Screening crystals of space group Pmn2_1 that contain arsenic for a target Young's modulus

Among 9 crystals of space group Pmn2_1 that contain arsenic, which one has a Young's modulus equal to 170 GPa, to within 7 GPa? We answer this by calculating the Young's modulus of candidates in turn, using MACE-MPA-0 in MACE.

Earlier calculations have provided the volume per atom for every candidate. These are collected in the following table.

```json
[
  {"candidate": "InBAsP", "volume per atom (Å³)": 19.61},
  {"candidate": "InNi2As", "volume per atom (Å³)": 15.50},
  {"candidate": "AlNi2As", "volume per atom (Å³)": 13.53},
  {"candidate": "Co2W2BAs", "volume per atom (Å³)": 11.69},
  {"candidate": "GaNi2As", "volume per atom (Å³)": 13.93},
  {"candidate": "ZrHfAs4", "volume per atom (Å³)": 18.97},
  {"candidate": "Cr2AsP", "volume per atom (Å³)": 13.45},
  {"candidate": "Nb2AsP", "volume per atom (Å³)": 16.48},
  {"candidate": "Mo2AsP", "volume per atom (Å³)": 15.36}
]
```

For crystals of space group Pmn2_1 that contain arsenic, earlier results indicate that the Young's modulus is mostly lower where the volume per atom is larger. We let this steer the search.

Starting with Cr2AsP, the calculation gives 228 GPa. That is too high, so we turn to a crystal with a larger volume per atom: Mo2AsP, whose volume per atom is 15.36 Å³. It gives 290 GPa. Contrary to the rule of thumb, Mo2AsP takes us further from the target. Clearly the volume per atom does not settle the matter alone, and we continue. To bring the value down, we move to ZrHfAs4, whose volume per atom of 18.97 Å³ is larger. Its result is 168 GPa. That matches the target of 170 GPa, so this crystal is the one sought.